Of 13 crystals of space group P3m1, I want the one whose maximum zone-centre phonon frequency without LO shift is 405.92 cm⁻¹, within 20.00 cm⁻¹. Calculations with PET-OMAD-S in UPET are done for one candidate at a time.

The mean nearest-neighbour distance of each candidate is known from earlier calculations and is listed below.

```
candidate      mean nearest-neighbour distance (Å)
AlGa4InN6                                   1.9489
YAlBN3                                      1.7886
Zn2Hg2Sb2BrCl                               2.5901
Zn2CdTeS2                                   2.4236
SiGePbC                                     2.2146
YSc2Ga3N6                                   2.1915
TaWPC                                       2.1646
Al4AsP3                                     2.3831
HfTiVN3                                     2.1139
Ga3InAsN3                                   2.0356
Al3SbAsP                                    2.4469
Al2GaPN2                                    1.9897
Al3Ga2BAs6                                  2.3565
```

Among crystals of space group P3m1, the mean nearest-neighbour distance and the maximum zone-centre phonon frequency without LO shift have mostly moved in opposite directions in earlier results: where the mean nearest-neighbour distance is larger, the maximum zone-centre phonon frequency without LO shift is usually lower. The search uses this as a guide.

I start with SiGePbC, which gives 732.68 cm⁻¹. Since the value is too high, a larger mean nearest-neighbour distance is needed. Zn2Hg2Sb2BrCl has 2.5901 Å and gives 217.33 cm⁻¹. A straight line through the last two results puts the target at a mean nearest-neighbour distance of about 2.4527 Å. Of those left, Al3SbAsP comes nearest (2.4469 Å). It gives 412.63 cm⁻¹. That matches the target of 405.92 cm⁻¹, and the search stops after three runs.